Which of 9 crystals that contain indium has a longitudinal speed of sound within 0.10 km/s of 3.13 km/s? Candidates are calculated one by one with PET-OMat-S in UPET 0.3.1.

The following values of the mean nearest-neighbour distance come from earlier calculations on the candidates.

```json
[
  {"candidate": "TiInO3", "structure": "R3c", "mean nearest-neighbour distance (Å)": 2.0066},
  {"candidate": "In3Cu2Au2Sn", "structure": "Pmm2", "mean nearest-neighbour distance (Å)": 2.7350},
  {"candidate": "Ga3In3SbAsP4", "structure": "Pm", "mean nearest-neighbour distance (Å)": 2.4888},
  {"candidate": "Cr6InSi", "structure": "Pm-3", "mean nearest-neighbour distance (Å)": 2.2119},
  {"candidate": "In4SbAsP2", "structure": "C2", "mean nearest-neighbour distance (Å)": 2.6437},
  {"candidate": "YSc2In2N5", "structure": "I4mm", "mean nearest-neighbour distance (Å)": 2.2835},
  {"candidate": "Al2In3BSb3P3", "structure": "P31m", "mean nearest-neighbour distance (Å)": 2.3465},
  {"candidate": "Ga2In2Bi3As", "structure": "Pmm2", "mean nearest-neighbour distance (Å)": 2.7598},
  {"candidate": "AlGa3InAs4P", "structure": "Cm", "mean nearest-neighbour distance (Å)": 2.4714}
]
```

The candidates are crystals that contain indium. For such crystals that contain indium, earlier results link a larger mean nearest-neighbour distance with a lower longitudinal speed of sound in most cases. The choice relies on this link.

The first candidate is Cr6InSi, with a longitudinal speed of sound of 6.38 km/s. The result is too high, so the next candidate has a larger mean nearest-neighbour distance: Ga2In2Bi3As, at 2.7598 Å. It gives 3.00 km/s. Joining the two most recent results by a straight line indicates a mean nearest-neighbour distance of about 2.7387 Å. Among those left, In3Cu2Au2Sn (2.7350 Å) lies nearest and gives 3.11 km/s. This crystal is the one that was looked for, and the search ends here.